Task: find which of 13 crystals of space group P3m1 has a volume per atom of 31.29 Å³ within 1.00 Å³, calculating the volume per atom with PET-MAD-S 1.6 in UPET for one candidate at a time. The mean atomic mass, already known, is listed for each candidate:

| candidate | mean atomic mass (u) |
|---|---|
| LaZnAgAs2 | 92.40 |
| Pb2SbI | 165.76 |
| NbSi4C5 | 26.53 |
| Ag2ICl | 94.52 |
| HfTa2CN2 | 96.74 |
| Zn3CdSe4 | 78.05 |
| Cd2HgTe3 | 134.70 |
| HfSi2C3 | 45.12 |
| Al2CuPt | 78.15 |
| Ga2In4Sb3As3 | 99.06 |
| Mg4TeSe2S | 51.85 |
| Li6AlIn5 | 53.56 |
| Mg2Zn3HgTe6 | 100.91 |

Among crystals of space group P3m1, a higher mean atomic mass has mostly gone with a larger volume per atom in earlier results, and the choice follows this.

The first run, for NbSi4C5, gives 11.09 Å³.

The result is too low. Mg2Zn3HgTe6, with the higher mean atomic mass of 100.91 u, follows and gives 31.33 Å³.

This crystal is therefore the answer, found after two runs.